Using PBEsol in VASP, we determine at which biaxial strain in the (11-20) plane the mean nearest-neighbour distance of AlInAs2 (P3m1) comes to 2.477 Å, within 0.002 Å. For this question, results exist at -3, -2, -1 and 0 % only.

A first calculation at 0 % yields 2.504 Å. Because stretching a crystal usually moves its atoms apart, a result that is too high tells us which side to search on. The next run uses -1 % and gives 2.490 Å. Drawing a straight line through the last two points gives about -1.9 % for the target. The nearest setting we can use is -2 %. It gives 2.477 Å. Since this lies within the tolerance, the search is finished.